Our task concerns Te (P3_221). We look for the shear strain between [1-100] and [11-20] at which its mean nearest-neighbour distance is 2.906 Å, within 0.001 Å. The calculations use PBE+D3(BJ) and run in VASP. Keep in mind that only a few settings are available. They are 0, +2.25, +4.5 and +6.75 %.

Our starting point is +2.25 %. There the calculation gives 2.913 Å. We are too high. A single run cannot show the right direction. The second run, at +4.5 %, gives 2.910 Å. From the last two runs, a linear estimate gives about +7.5 %. The nearest available setting is +6.75 %. It yields 2.906 Å. This result is within the tolerance. No more runs are needed.